Choice of a crystal among crystals that contain indium by formation energy

A formation energy of −0.240 eV/atom, within 0.060 eV/atom, is the target for a search among 10 crystals that contain indium. The calculations use r2SCAN in VASP, one candidate after another.

The mean atomic mass of the candidates, known in advance, is listed below.

| candidate | structure | mean atomic mass (u) |
|---|---|---|
| Sc6AlIn3N10 | Amm2 | 39.06 |
| AlGaInSb3 | P1 | 96.13 |
| YIn3O6 | Pc | 52.94 |
| Sc5InN6 | Cm | 35.30 |
| AlInSe2 | P4/mmm | 74.94 |
| Sc2GaInN4 | C2/m | 41.31 |
| Y2GaInN4 | Pm | 52.30 |
| GaIn3As3P | Pmm2 | 83.74 |
| ScAl3In2N6 | P3m1 | 36.63 |
| Ga3In4BSb8 | P3m1 | 103.33 |

Among crystals that contain indium, a higher mean atomic mass has mostly gone with a higher formation energy in earlier results, and the search uses this as a guide.

The search starts with Ga3In4BSb8, which gives −0.060 eV/atom. To lower the result, a crystal with a lower mean atomic mass is taken: AlGaInSb3 (96.13 u). Its result is −0.227 eV/atom. Its result meets the target of −0.240 eV/atom within the tolerance, and the search among the crystals ends.